Finding the pressure that sets the volume per atom of VAsBr (Cmmm)

At which pressure does the volume per atom of VAsBr (Cmmm) reach 19.92 Å³, within 0.05 Å³? Calculations with PBEsol in the unnamed plane-wave code answer this. Only the values 0, 1, 2, 3 and 4 GPa can be sampled in the calculations.

The search begins at 0 GPa, which gives 20.72 Å³. The last value was too high. It is known that pressure lowers the volume per atom. This points to 2 GPa as the next setting. The run gave 20.14 Å³. The last two runs, joined by a straight line, point to about 2.8 GPa. At 3 GPa, the nearest available setting, the result is 19.89 Å³. This result lies close enough to the target of 19.92 Å³. The search stops after three runs.